# Volume per atom of RbCuTe (P4/nmm) as a function of biaxial strain in the (001) plane

This search determines the biaxial strain in the (001) plane that gives RbCuTe (P4/nmm) a volume per atom of 30.43 Å³ within 0.02 Å³. Each run is a PBE calculation in VASP. Results can be obtained for -0.5, 0, +0.5 and +1 %, and for no setting in between or beyond.

The initial run is at −0.5 %. It gives 30.15 Å³. The value so far is too low. Since stretching a crystal usually gives it more volume, the next setting is 0 %, which gives 30.28 Å³. From a straight line through the two latest points, the target lies at about +0.58 %. At +0.5 %, the nearest setting, the result is 30.43 Å³. The value falls inside the tolerance, which ends the search.